Here is how I found the share of Si replaced by Al at which ZrTi3Si4 (Pm) has a lattice parameter a of 5.064 Å, to within 0.002 Å. All runs were done with PBEsol in the unnamed plane-wave code. Bear in mind that the calculations can be set up at 0, 3.12, 6.25 and 12.5 % and at no other settings.

The first run, at 6.25 %, gave 5.073 Å.

It was too high, and without a second point I had no idea which way to go, so I ran 0 % as well, giving 5.055 Å.

A linear estimate from the last two runs gives roughly 3.1 %, and since 3.12 % is the nearest available setting, I ran that and obtained 5.064 Å.

Since this lies within the tolerance, the search was complete after three runs.